Searching crystals of space group C2/m for a wanted band gap

We search 13 crystals of space group C2/m for a band gap of 1.4 eV, within 0.1 eV. Each candidate needs its own calculation. These use LDA in Quantum ESPRESSO. The structures used here come from an earlier relaxation with PBEsol. We already have the mean atomic mass of each candidate. The table shows these values.

\begin{tabular}{lr}
\hline
candidate & mean atomic mass (u) \\
\hline
SiGeSn & 73.1 \\
SbTeSe & 109.4 \\
AlGaHgSe2 & 91.0 \\
Ba2LaNbO6 & 60.2 \\
GaInTe3 & 113.5 \\
YSc2Al3N6 & 28.7 \\
NbNO & 41.0 \\
Y2Si2O7 & 31.5 \\
ZrHf2TiO8 & 52.0 \\
Sr2HfRuO6 & 55.1 \\
Ca6As2PI3 & 66.8 \\
ZrHf2SnO8 & 57.9 \\
Ca6AsP2I3 & 63.2 \\
\hline
\end{tabular}

We know something about crystals of space group C2/m from earlier results. When their mean atomic mass rises, their band gap mostly falls. So a candidate with a higher mean atomic mass likely has a smaller band gap.

We start with ZrHf2TiO8. The result is 1.8 eV. Too high. We move to a higher mean atomic mass and choose Ba2LaNbO6 (60.2 u). The result is 3.1 eV. The result for Ba2LaNbO6 moved away from the target. This goes against the rule of thumb. So the mean atomic mass is not all that counts. We continue the search. We are above the target. Next is AlGaHgSe2, with a higher mean atomic mass of 91.0 u. Its result is 1.1 eV. This is too low. So we pick a crystal with a lower mean atomic mass: SiGeSn, with 73.1 u. It gives 0.0 eV. Here the rule of thumb does not hold. The result for SiGeSn went the wrong way. The mean atomic mass is not the only thing that counts. We try further candidates. We are below the target. Next is Ca6AsP2I3, with a lower mean atomic mass of 63.2 u. Its result is 1.4 eV. This crystal meets the tolerance. The search ends after five runs.